We search 11 crystals that contain gallium for one with a band gap of 0.62 eV within 0.07 eV, calculating band gap with PBE in VASP for one candidate at a time. The calculations used structures relaxed at the PBEsol level. For guidance, the already known mean atomic mass of the candidates is tabulated below.

| candidate | mean atomic mass (u) |
|---|---|
| ScZnGaO4 (R3m) | 34.9 |
| Ba2YGaS5 (Cmc2_1) | 66.0 |
| Sc2AlGaO6 (Cm) | 28.3 |
| Ga3InSb2AsP (Cm) | 84.2 |
| AlGa4Sb5 (R3m) | 91.5 |
| Ga3AlAs4 (P3m1) | 67.0 |
| Ga2SbBr (R-3m) | 85.3 |
| Al3Ga3Cd2 (P-4m2) | 64.4 |
| GaInO3 (C2/m) | 46.5 |
| GaInSb2 (P3m1) | 107.0 |
| Sc2Zn2GaInO8 (Cm) | 38.1 |

Candidates are ordered using a trend found earlier for crystals that contain gallium, in which a higher mean atomic mass mostly goes with a smaller band gap.

The search starts with Sc2AlGaO6: 4.00 eV. The next candidate, AlGa4Sb5, has a higher mean atomic mass of 91.5 u, chosen because the last result was too high. Its result is 0.21 eV. From a linear fit to the last two results, the target corresponds to a mean atomic mass near 84.7 u. Ga3InSb2AsP, at 84.2 u, is calculated next: 0.00 eV. The value for Ga3InSb2AsP does not follow the expected dependence on mean atomic mass. The search proceeds with the remaining candidates. As the value is too low, Ba2YGaS5 is calculated next, its mean atomic mass being lower at 66.0 u. The result is 1.65 eV. Since the result is too high, the next candidate has a higher mean atomic mass. Ga3AlAs4, with 67.0 u, gives 0.59 eV. This crystal is therefore identified as the one sought, and no further candidates are examined.